### Target minimum direct gap among crystals that contain lead

Target: a minimum direct gap of 3.604 eV within 0.100 eV, among 10 crystals that contain lead. Each candidate is calculated in turn with HSE06@PBE in GPAW. Structures had been relaxed with LDA before these calculations.

Known mean atomic mass of the candidates:

```json
[
  {"candidate": "SnPbO3", "structure": "cubic perovskite", "mean atomic mass (u)": 74.78},
  {"candidate": "TaInPb2O6", "structure": "P4/mmm", "mean atomic mass (u)": 80.62},
  {"candidate": "SnPbTe2", "structure": "R-3m", "mean atomic mass (u)": 145.28},
  {"candidate": "ZrSnPb2O6", "structure": "P4/mmm", "mean atomic mass (u)": 72.03},
  {"candidate": "MgPbSe2", "structure": "P3m1", "mean atomic mass (u)": 97.36},
  {"candidate": "PbSnS2", "structure": "P2_1/c", "mean atomic mass (u)": 97.51},
  {"candidate": "PbSe", "structure": "rock salt", "mean atomic mass (u)": 143.09},
  {"candidate": "W2Pb3O9", "structure": "R-3c", "mean atomic mass (u)": 80.95},
  {"candidate": "Pb2TeSe", "structure": "R-3m", "mean atomic mass (u)": 155.24},
  {"candidate": "K2Pb2Se5", "structure": "C2/c", "mean atomic mass (u)": 98.61}
]
```

The choice is guided by earlier results for crystals that contain lead: where the mean atomic mass is higher, the minimum direct gap is mostly smaller.

1. The first candidate is SnPbO3, with a minimum direct gap of 4.143 eV.
2. Too high. Next is TaInPb2O6, whose mean atomic mass is higher at 80.62 u, giving 3.627 eV.

The value falls inside the tolerance, so the search stops with this crystal.